# Finding a crystal with a set work function among films that contain silicon

The question in this part is which of 10 films that contain silicon has a work function of 4.51 eV, within 0.03 eV, where the work function is calculated for one candidate at a time with PBEsol in the unnamed code. The table below gives the mean nearest-neighbour distance for each candidate, taken from earlier calculations.

```
candidate        crystal structure                    film  mean nearest-neighbour distance (Å)
NiPtSiGe(100)               Pmn2_1                   7.0 Å                               2.3261
ThPt2Si2(100)               P4/nmm                   4.3 Å                               2.5303
Pd5PtSi3(010)                 Amm2                  16.7 Å                               2.4165
W2MoSi5Ge(010)                  Cm                   4.5 Å                               2.5050
Ni3PtSi4(001)                    –  9 Å, Pt at the surface                               2.3404
LaAlSi2(11-20)               P-3m1                   6.2 Å                               2.5946
CoNi2Si6(100)                 Immm                   3.8 Å                               2.2836
HfTiMo2Si4(100)               C2/m                  18.8 Å                               2.4846
ZrNi2Si2(100)               I4/mmm                   7.5 Å                               2.3380
WMoSi4(100)                   C2/m                   7.8 Å                               2.5286
```

For films that contain silicon, earlier results indicate that a larger mean nearest-neighbour distance usually goes together with a smaller work function. This helped in deciding which candidate to try. The search begins with W2MoSi5Ge(010), for which the calculation gives 4.56 eV. This is too high, so the next candidate should have a larger mean nearest-neighbour distance: WMoSi4(100), with a mean nearest-neighbour distance of 2.5286 Å, which gives 4.49 eV. This value is sufficiently close to the target, so this crystal is the one the search was aiming for.